Searching crystals of space group P3m1 for a target density

The question is which of the 16 crystals of space group P3m1 reaches a density of 6.47 g/cm³ within 0.20 g/cm³. Each candidate gets its own calculation with PBE+D3(BJ) in the unnamed code. For all candidates the mean atomic mass is known in advance.

```
candidate       mean atomic mass (u)
Al5Ga3Te2Se3S3                  58.3
GeSn2Se3S3                      71.5
GaIn7TeSe7                      97.1
TaW2SnSe3S5                     88.7
Re2SeS3                         91.3
WMoSeS3                         75.8
WSnSe2S2                        87.4
NbSn2Se2S4                      68.5
Sc2TeSe                         74.1
Al4TeSeS2                       47.3
Nb2W2Se7S                       94.9
TaSnSeS3                        79.1
Nb2Mo2TeSe7                     88.2
AlGaTe2                         88.0
Al4Te2SeS                       59.3
Ca2BrCl3                        44.4
```

For crystals of space group P3m1, earlier results link mean atomic mass and density. A higher mean atomic mass usually comes with a higher density. The next candidate is chosen on this basis. The first candidate is Al5Ga3Te2Se3S3. Its density comes out at 3.93 g/cm³. This is below the target. A candidate with a higher mean atomic mass is needed, and TaSnSeS3 (79.1 u) is chosen. It gives 6.35 g/cm³. This is the crystal sought. The search took two runs.